Here 14 crystals of space group C2/m are checked one at a time for a mean nearest-neighbour distance of 2.28 Å, to within 0.02 Å, using SevenNet-0 in SevenNet 0.13.0. For guidance, here is the known mean atomic mass of each candidate.

\begin{tabular}{lr}
\hline
candidate & mean atomic mass (u) \\
\hline
Mg2Bi2O7 & 52.6 \\
NaSc2AgO4 & 35.6 \\
CaYbMg4Bi4 & 114.6 \\
ReGe2 & 110.5 \\
Zr2HfTi2N5 & 52.7 \\
WMo2N3 & 69.6 \\
LaMg2TaO6 & 46.4 \\
LuInO3 & 67.6 \\
Na2VNiO4 & 27.5 \\
Y4NbBi2SbO14 & 55.1 \\
HfCdO3 & 67.8 \\
Ta2SO4 & 65.4 \\
Co3NiCu2 & 60.4 \\
Hf6TaNbC8 & 90.1 \\
\hline
\end{tabular}

For crystals of space group C2/m, the mean atomic mass and the mean nearest-neighbour distance have mostly risen together in earlier results. So we pick candidates with that in mind.

First up is CaYbMg4Bi4, with a mean nearest-neighbour distance of 3.02 Å. The last result sits above the target. Next comes LaMg2TaO6, with its lower mean atomic mass of 46.4 u, and it gives 2.02 Å. By a linear estimate, the target needs a mean atomic mass of about 64.1 u. Among the remaining crystals, Ta2SO4 is closest at 65.4 u. Its result is 1.98 Å. Ta2SO4 went the wrong way, which shows that the mean atomic mass alone does not settle it. Since the result is too low, we turn to ReGe2, which has a higher mean atomic mass (110.5 u). It gives 2.56 Å. Drawing a straight line through the last two results, the target should lie near a mean atomic mass of 88.7 u. The closest remaining candidate is Hf6TaNbC8 (90.1 u), which gave 2.29 Å. That matches 2.28 Å within the tolerance, so this is our crystal.